## Finding the strain along [001] under uniaxial stress that gives MgTe (zinc blende) a target volume per atom

The task is to find the strain along [001] under uniaxial stress at which MgTe (zinc blende) has a volume per atom of 33.72 Å³, within 0.01 Å³. Calculations with PET-MAD-S 1.6 in UPET provide the answer. Only the settings -1, 0, +1 and +2 % are available for runs.

A first calculation at -1 % gives 33.67 Å³. The current value is too low. From physics we know that stretching a crystal usually gives it more volume, so +1 % is the sensible next choice. It yields 33.80 Å³. A linear estimate from the last two runs points to about -0.2 %. You take the closest setting, 0 %, and get 33.72 Å³. This lies within the tolerance, so the search stops.